Finding a match for a specified substitution energy among point defects in crystals that contain aluminium

The goal was to identify which of 11 point defects in crystals that contain aluminium has a substitution energy of −1.07 eV to within 0.10 eV. For this purpose, the substitution energy was calculated with PBE in CP2K 2026.2, one candidate after another.

The following table gives, for each candidate, the change in volume per atom known from earlier calculations.

```
candidate   crystal structure                                                               defect  change in volume (%)
ScAlGa2N4               P-42m                                           Pb-doped, cell of 32 atoms                 3.626
AlGa2InP4               P-4m2                                            O-doped, cell of 32 atoms                −1.619
TiTaAl6                  Cmmm  Sn-doped, +1.5% biaxial strain in the (001) plane, cell of 32 atoms                 0.796
Al4SbAs3                 Pmm2                                           Te-doped, cell of 32 atoms                −0.140
AlInBAs3                 P3m1                                           Cd-doped, cell of 24 atoms                −1.258
Al2PN                    P3m1                                           Zn-doped, cell of 36 atoms                 0.054
SrAl2Si2                P-3m1                                           In-doped, cell of 30 atoms                 2.119
Al2Ga2SiO8               C2/m                                           Ge-doped, cell of 26 atoms                 1.613
Al2InAsP2                Imm2                                           Cd-doped, cell of 30 atoms                −0.259
SrAlSi                  P-6m2                                           Bi-doped, cell of 24 atoms                 3.062
ScAl2P3                 P-6m2                                           Se-doped, cell of 24 atoms                 1.198
```

Earlier results for point defects in crystals that contain aluminium link a larger change in volume per atom to a higher substitution energy in most cases, and this tendency served as a guide in choosing among them. For the first candidate, Te-doped Al4SbAs3, we obtain a substitution energy of 0.50 eV. The value exceeds the target, and we therefore selected O-doped AlGa2InP4, whose change in volume per atom of −1.619 % is smaller. Its calculation gives −1.02 eV. The crystal thus meets the target of −1.07 eV within the tolerance and is the one the search was aimed at.